The question considered is which of 12 crystals that contain iron reaches a mean nearest-neighbour distance of 2.683 Å, with a tolerance of 0.030 Å. The mean nearest-neighbour distance is computed candidate by candidate, with PET-OMat-S in UPET 0.3.1. The candidates and their known mean atomic mass are as follows.

| candidate | structure | mean atomic mass (u) |
|---|---|---|
| FeNi2 | Cmmm | 57.7 |
| Sc2CrFeO6 | R3 | 29.4 |
| Fe2Co2Ni3 | I4mm | 57.9 |
| MnCr2Fe | P4/mmm | 53.7 |
| Li3FeNi3O8 | R-3m | 25.4 |
| FeBiAsO | P4/nmm | 88.9 |
| MnFeNi2Pt4 | I4/mmm | 126.1 |
| Fe3Co4Pd | Pm | 63.7 |
| Zn4Fe3Cu | Im-3m | 61.6 |
| Fe2CoNi | Cmmm | 57.3 |
| FeCu | R-3m | 59.7 |
| In5Fe6Pb | Immm | 93.0 |

In earlier results for crystals that contain iron, the mean nearest-neighbour distance was mostly larger when the mean atomic mass was higher. This tendency is used to select among the candidates.

Fe3Co4Pd is taken first. Its mean nearest-neighbour distance comes out as 2.438 Å.

Since the result is below target, In5Fe6Pb is chosen for its higher mean atomic mass of 93.0 u. It gives 2.677 Å.

As the result falls within the tolerance, this crystal is the one the search was for.